For Zn3CdO4 (Pm), we vary the biaxial strain in the (001) plane until the volume per atom matches 13.69 Å³ to within 0.04 Å³, calculated with PBE in the unnamed plane-wave code. Only the settings -3, -1.5, 0, +1.5 and +3 % are admissible for the calculations.

At 0 %, the initial calculation yields 13.36 Å³. The value obtained so far is too low. It is known that stretching a crystal usually gives it more volume, so the search moves to +3 % and obtains 13.71 Å³.

The search is complete after two runs, since this value matches the target within the tolerance. By interpolation, the setting for exactly 13.69 Å³ is about +2.83 %.